Which of the crystals of space group P-3m1 has the wanted transverse speed of sound

Which of 15 crystals of space group P-3m1 has a transverse speed of sound of 1.79 km/s, within 0.08 km/s? We calculate the transverse speed of sound for one candidate at a time with SevenNet-0 in SevenNet 0.13.0.

Known values of the mean nearest-neighbour distance from earlier calculations are given for all candidates in the table below.

| candidate | mean nearest-neighbour distance (Å) |
|---|---|
| Mg3Sb2 | 2.9104 |
| Mg3As2 | 2.6871 |
| Nb2Mn | 2.6644 |
| Mg3P2 | 2.5876 |
| Zr2VCN2 | 2.2303 |
| Ca3SeO2 | 2.5639 |
| ZrHfW2N4 | 2.2154 |
| Hf2CO | 2.2810 |
| Sc9In2SnB3 | 2.5311 |
| KLiNb2Se4 | 2.7233 |
| Nb2SnO6 | 2.0875 |
| SnPb2S3 | 2.9681 |
| Mg3Bi2 | 3.0156 |
| In8Cu5Au3 | 2.6691 |
| Hf3Mo3C2N4 | 2.2479 |

Among crystals of space group P-3m1, a larger mean nearest-neighbour distance has mostly gone with a lower transverse speed of sound in earlier results. The search uses this to choose candidates.

We start with Mg3P2 and obtain a transverse speed of sound of 3.54 km/s. The result exceeds the target. We pick a crystal with a larger mean nearest-neighbour distance, Mg3Bi2 at 3.0156 Å, and obtain 1.31 km/s. Drawing a straight line through the last two results gives a mean nearest-neighbour distance of about 2.9235 Å for the target. Next, then, is Mg3Sb2 (2.9104 Å), with 1.96 km/s. The last two results, joined by a straight line, point to a mean nearest-neighbour distance near 2.9379 Å. Running SnPb2S3, whose mean nearest-neighbour distance of 2.9681 Å is the nearest among those left, gives 1.80 km/s. The search ends with this crystal, which meets the target after four runs.